# Crystals that contain silver: search for a crystal with the required volume per atom

Calculations with PBEsol in VASP were run one candidate at a time to find which of 11 crystals that contain silver gives a volume per atom of 11.52 Å³ within 0.50 Å³. The mean atomic mass of each candidate was already known and is listed below.

```
candidate,mean atomic mass (u)
AlGa2Ag3O6 (C2/m),48.8
NaAgCl2 (R-3m),50.4
MgCd4Ag5 (P4/mmm),101.3
CoCuAg (P3m1),76.8
LiAg5Pb2 (Pm),120.1
Ag3AuSn4 (P2/m),124.4
CdAg2SiSe4 (Aem2),84.0
NiAg11Sn3Sb (Pm),107.7
ZnCuAgSnTe4 (I-4),108.2
ZnAgH2 (P4/mmm),43.8
NaAg3S2 (Ibam),68.5
```

The choice was guided by earlier results for crystals that contain silver, among which a higher mean atomic mass mostly went with a larger volume per atom.

NaAgCl2 was calculated first. Its volume per atom came out at 21.04 Å³.

The value was above the target. ZnAgH2 followed, with a lower mean atomic mass of 43.8 u, and yielded 10.94 Å³.

The last two results, joined by a straight line, indicated a mean atomic mass of roughly 44.2 u. The next candidate was AlGa2Ag3O6 (48.8 u), giving 11.60 Å³.

This crystal matched the requirement, and the search ended after three runs.